Screening crystals that contain bismuth by minimum direct gap

We look for a crystal among 12 crystals that contain bismuth with a minimum direct gap of 2.108 eV. A deviation of up to 0.070 eV is accepted. Each candidate is calculated separately with Quantum ESPRESSO at the revPBE+D3(BJ) level. The geometries come from an earlier relaxation with PBE+D3(BJ).

Each candidate comes with a known mean atomic mass, shown here.

| candidate | structure | mean atomic mass (u) |
|---|---|---|
| Bi4Te3S3 | R3m | 131.5 |
| AgBiH4O4 | P2/m | 38.5 |
| Bi2Te3 | R-3m | 160.2 |
| Bi2Se3 | C2/c | 131.0 |
| Bi3SbS6 | R3m | 94.1 |
| InBi3Se3S3 | R3m | 107.5 |
| BiSBr | Pnma | 107.0 |
| BiSb3S6 | R3m | 76.7 |
| Bi3SbTe6 | R3m | 151.4 |
| BiClO | P4/nmm | 86.8 |
| Bi2O3 | Fdd2 | 93.2 |
| BiSbS3 | R3m | 85.4 |

For crystals that contain bismuth, earlier results link mean atomic mass and minimum direct gap. As the mean atomic mass rises, the minimum direct gap usually falls. The choice follows that link. The search begins with BiClO, which gives 3.051 eV. This is too high. So we pick a crystal with a higher mean atomic mass: Bi2Se3, at 131.0 u. It gives 0.730 eV. A straight line through the last two results puts the target at a mean atomic mass of about 104.8 u. Of the remaining candidates, BiSBr comes nearest (107.0 u). It gives 2.049 eV. This crystal meets the target of 2.108 eV within the tolerance. We stop here, after three runs.